For Zr2Hf3TiN6 (Cm), the transverse strain depends on the strain along [100] under uniaxial stress. Runs with PBE in VASP are used to find where it equals 0.09 %, within 0.02 %. Runs are possible at -1, -0.5, +0.5 and +1 % and at no other setting.

A first calculation at +0.5 % gives -0.10 %.

The current value is too low. Since a crystal that is stretched in one direction usually shrinks across it, the setting should move accordingly. The next run uses -0.5 %. Its value is 0.10 %.

With this result the target is met within the tolerance. In total the search took two runs.